**Matching a target maximum gap near the Fermi level across point defects in crystals that contain boron**

The goal is a maximum gap near the Fermi level of 1.782 eV, within 0.050 eV, among 9 point defects in crystals that contain boron. We calculate candidates one by one with LDA in GPAW. We start from the distance to the site's neighbours of each candidate, which earlier calculations provide. These values appear in the table below.

| candidate | crystal structure | defect | mean distance to neighbours (Å) |
|---|---|---|---|
| AlBO3 | R-3c | 16.7% P | 1.82 |
| Al3BAs4 | R3m | Zn-doped, cell of 32 atoms | 2.37 |
| Al3BN4 | P-43m | Co-doped, cell of 32 atoms | 1.92 |
| BN | – | Si-doped, sheet, cell of 32 atoms | 1.71 |
| CuBS2 | I-42d | 25% Zn | 2.27 |
| AlBAs2 | R3m | S-doped, cell of 28 atoms | 1.99 |
| B3SbAs2 | Imm2 | Te-doped, cell of 30 atoms | 2.23 |
| Ga5BP6 | P3m1 | S-doped, cell of 36 atoms | 2.39 |
| BP | zinc blende | S-doped, cell of 54 atoms | 1.96 |

The choice of candidates follows earlier results for point defects in crystals that contain boron, in which those with a larger distance to the site's neighbours mostly show a smaller maximum gap near the Fermi level.

First comes Te-doped B3SbAs2, with a result of 0.742 eV.

Since the value is too low, we try Si-doped BN, which has a smaller distance to the site's neighbours (1.71 Å). It gives 1.777 eV.

This crystal matches the target of 1.782 eV, and the search ends.